# Screening crystals of two elements for a chosen minimum direct gap

The target is a minimum direct gap of 1.71 eV, within 0.20 eV. The candidates are 11 crystals of two elements. Each run uses LDA in VASP 6.6.1 on one candidate. The table shows the mean nearest-neighbour distance for each candidate. These values were obtained in earlier calculations.

```
candidate    structure  mean nearest-neighbour distance (Å)
CO2           P4_12_12                                 1.37
NiAs2             C2/c                                 2.27
CrSi2           P6_422                                 2.44
InSe              C2/m                                 2.65
Ga2O3            P-3m1                                 1.93
MgSe       zinc blende                                 2.55
Si3Ge5              Cm                                 2.38
GaSe               R3m                                 2.42
SiC7             P-43m                                 1.62
CdF2          fluorite                                 2.30
SiO2          P4_2/mnm                                 1.76
```

The choice of candidates is guided by earlier results. For crystals of two elements, those with a larger mean nearest-neighbour distance mostly have a smaller minimum direct gap. Candidate 1 is Si3Ge5, with a minimum direct gap of 0.22 eV. This is below the target. The next crystal is Ga2O3, whose mean nearest-neighbour distance of 1.93 Å is smaller. It gives 2.32 eV. The value is above the target. The next candidate should have a larger mean nearest-neighbour distance. NiAs2 has 2.27 Å, and it gives 0.49 eV. The search ends without a match. The results so far place the wanted mean nearest-neighbour distance between 1.93 Å and 2.27 Å. None of the untried candidates has a mean nearest-neighbour distance in that range. The closest result is that of Ga2O3, at 2.32 eV. The search used three runs in total.